For WO3 (ReO3 type), we search for the biaxial strain in the (110) plane that gives a volume per atom of 14.65 Å³ within 0.02 Å³, calculating each setting with SevenNet-0 in SevenNet. Keep in mind that calculations are available only at -0.75, 0, +0.75 and +1.5 %, so the answer has to be one of these settings.

The first run, at +0.75 %, gives 14.52 Å³.

So far the result is too low. Recall that stretching a crystal usually gives it more volume. Following that, we try +1.5 % next and obtain 14.65 Å³. This meets the target of 14.65 Å³ within the tolerance, so no further runs are needed.